**On the biaxial strain in the (0001) plane required for a given mean nearest-neighbour distance of SiC (P6_3mc)**

This section seeks the biaxial strain in the (0001) plane that brings the mean nearest-neighbour distance of SiC (P6_3mc) to 1.9165 Å within 0.0003 Å, using a series of revPBE calculations in GPAW 26.7.0. The set of settings at which calculations were possible is limited to 0, +1.5, +3 and +4.5 %.

The first calculation, at 0 %, gives 1.9045 Å.

At this stage the result is too low. It is known that stretching a crystal usually moves its atoms apart, and the search therefore moves to +3 %. This setting gives 1.9165 Å.

Since this agrees with the target of 1.9165 Å to within the tolerance, the search concludes after two runs.